## A survey of crystals that contain cobalt in search of a wanted band gap

We want to find, among 10 crystals that contain cobalt, one whose band gap is 1.26 eV to within 0.04 eV. Each candidate is calculated in turn with G0W0@PBE in VASP. All structures were first relaxed with r2SCAN and then used as they were.

We already know the mean atomic mass of every candidate, as the table below shows.

| candidate | structure | mean atomic mass (u) |
|---|---|---|
| ZrTiCo2P2 | P-4m2 | 53 |
| ZrTiCo2Sb2 | P-4m2 | 83 |
| CoAsS | Pca2_1 | 55 |
| ZrTiCo2Bi2 | P-4m2 | 112 |
| TiCoSb | half-Heusler | 76 |
| NaCoO2 | R-3m | 28 |
| LiCoO2 | R-3m | 24 |
| ZrTiCo2As2 | P-4m2 | 68 |
| CoAsS | P2_13 | 55 |
| GaCo | CsCl type | 64 |

Since earlier results for crystals that contain cobalt show that a higher mean atomic mass mostly goes with a smaller band gap, this trend serves as a guide in the search.

A first calculation for NaCoO2 yields a band gap of 1.93 eV.

The value lies above the target, so the next candidate should have a higher mean atomic mass. We choose GaCo (64 u) and obtain 0.00 eV.

Being below the target, this points to a lower mean atomic mass, so we try ZrTiCo2P2 at 53 u. It yields 1.39 eV.

The result is too high. Following the rule of thumb, we pick CoAsS (Pca2_1), which has a higher mean atomic mass of 55 u, and obtain 1.24 eV.

That settles the search: this crystal is the one that was looked for.